### Adjustment of biaxial strain in the (0001) plane toward a set maximum zone-centre phonon frequency without LO shift for LiAlO2 (R-3m)

This search sought the biaxial strain in the (0001) plane giving LiAlO2 (R-3m) a maximum zone-centre phonon frequency without LO shift of 717.3 cm⁻¹, within 1.0 cm⁻¹. All runs used WC with SIESTA 5.4.2. Runs were possible only at -1, -0.5, 0, +0.5 and +1 %.

The search started at 0 %, which gave 723.7 cm⁻¹.

Since the result was too high and the direction was not yet known, a run at +0.5 % was added. It returned 717.5 cm⁻¹.

The tolerance was met at this point, and the search for 717.3 cm⁻¹ was complete.